The aim is a density of states near the Fermi level of 0.494 states/eV per atom for TaMoN (P4/nmm), within 0.003 states/eV per atom, and the thickness of a film with (110) faces needed for it is determined by calculation (r2SCAN+SOC, the unnamed code). For this question, results can be obtained at 4.3, 6.5, 8.7 and 10.8 Å only.

A first run was made at 10.8 Å, giving 0.351 states/eV per atom. The first run was made at an end of the available range, and the value obtained was too low. Only settings on one side therefore remain, and 6.5 Å is used next. A value of 0.489 states/eV per atom is obtained. Since the last step moved in the right direction but fell short, a run further on, at 4.3 Å, was made and gave 0.496 states/eV per atom. As the target is reached within the tolerance, the search is stopped. Three runs were made in all.

All runs described above are listed below in the order in which they were carried out.

```
thickness (Å)	DOS within 0.2 eV of the Fermi level (states/eV per atom)
10.8	0.351
6.5	0.489
4.3	0.496
```